Calculations with SCAN (GPAW) were run on one candidate after the other to find which of 13 crystals that contain zinc has a minimum direct gap of 2.16 eV, with a tolerance of 0.07 eV. The geometries used here come from an earlier relaxation with r2SCAN. Already available for all candidates is the mean atomic mass, as listed here.

```
candidate,structure,mean atomic mass (u)
Zn3SeS2,P3m1,56.54
ZnCdO2,P3m1,52.45
K6ZnSe4,P6_3mc,55.99
ZnTe,P6_422,96.49
ZnBeTeS,Cm,58.51
BaZnAsF,P4/nmm,74.16
ZnCd3S4,P-43m,66.36
ZnAlNO,Pmc2_1,30.59
ZnGaNO,Pmc2_1,41.28
ZnPbS2,P-4m2,84.17
Ca2ZnO3,P-6m2,32.26
ZnCd3SeS3,Pm,72.22
K6ZnTe4,P6_3mc,73.67
```

In earlier results for crystals that contain zinc, a higher mean atomic mass usually came with a smaller minimum direct gap. Candidates were selected with this in mind. To begin, K6ZnSe4 is taken, giving a minimum direct gap of 2.05 eV. Since the value falls short, a candidate with a lower mean atomic mass comes next. That is ZnCdO2 (52.45 u), which gives 0.33 eV. The result for ZnCdO2 moved away from the target, contrary to the rule of thumb, so the mean atomic mass is evidently not all that counts. Since the value is below the target, the next choice is Ca2ZnO3, whose mean atomic mass is lower at 32.26 u. The result is 2.20 eV. Hence this crystal is the one being looked for, and no further candidates need to be examined.